Target: a volume per atom of 14.6 Å³, within 0.6 Å³. Candidates: 13 crystals of three elements. Method: r2SCAN in VASP, one candidate per run.

Known values of the mean atomic mass for all candidates are given in the following table.

```
candidate  structure  mean atomic mass (u)
ScAl8Cu4      I4/mmm                  39.6
LiGaAg2      Heusler                  73.1
WMoSi4          Cmme                  65.4
Nb2Si3C5         R3m                  33.0
V2CdO6          C2/m                  34.5
Sr3ZnO4         Cmmm                  49.0
Y6SnPb        P4/mmm                 107.4
Pt2W3Si4        C2/m                 117.1
NbWC2         P4/mmm                  75.2
Y2Ti2O7        Fd-3m                  35.0
Ga7As5P2         R3m                  66.0
Pb4SeS3        Pm-3m                 125.5
TaNb3P4         R-3m                  72.9
```

The selection uses a trend from earlier results for crystals of three elements: where the mean atomic mass is higher, the volume per atom is mostly larger.

For Y2Ti2O7, the first candidate, the calculated volume per atom is 11.7 Å³.

Too low. Moving to a higher mean atomic mass, the next run is Sr3ZnO4 (mean atomic mass 49.0 u), with a result of 15.6 Å³.

A straight line through the last two results puts the target at a mean atomic mass of about 45.4 u. Of the remaining candidates, ScAl8Cu4 comes nearest (39.6 u), and it gives 14.6 Å³.

The result matches the target, which identifies this crystal as the one sought and ends the search.